At which biaxial strain in the (001) plane does the minimum direct gap of LiI (rock salt) come to 4.390 eV, within a tolerance of 0.008 eV? This is established through calculations with PBEsol using Quantum ESPRESSO. The set of permitted settings comprises -1.5, -0.75, 0, +0.75 and +1.5 % and nothing beyond these.

At 0 %, the first run produces a value of 4.349 eV. As the value is too low and the direction of change is not yet known, a second run at +0.75 % is performed, with a result of 4.291 eV. The last two runs, joined by a straight line, indicate the target at roughly −0.53 %. The closest setting that can be used is −0.75 %, where the result is 4.369 eV. A straight line fitted to the last two values meets the target at approximately −1.15 %. The run at −1.5 %, the setting closest to this estimate, returns 4.393 eV. The target is thereby reached within the tolerance, and the search closes after four runs.